A shear modulus of 27.83 GPa, to within 2.00 GPa, is the aim of a search among 11 crystals of space group Amm2 that contain oxygen. Candidates are calculated one at a time with PBEsol in the unnamed plane-wave code.

The candidates are listed below together with their formation energy, taken from earlier calculations.

```
candidate,formation energy (eV/atom)
MgZnCd2O4,-1.5121
MgHfTiO5,-3.1827
Ba2ZrTiO6,-3.2978
Sr2HfTiO6,-3.3050
ScVPb2O6,-2.2321
MgZn2CdO4,-1.6046
ScTaPb2O6,-2.4088
Ba2TiPbO6,-2.4747
WMoO6,-2.0885
ScNbPb2O6,-2.3502
Sr2NbBiO6,-2.4244
```

The choice is guided by earlier results for crystals of space group Amm2 that contain oxygen, in which those with a higher formation energy mostly have a lower shear modulus.

The search starts with Ba2ZrTiO6, giving 86.96 GPa.

The value lies above the target. The next candidate, MgZn2CdO4, has a higher formation energy (-1.6046 eV/atom) and yields 27.31 GPa.

The target is met by this crystal, so no further candidates are examined.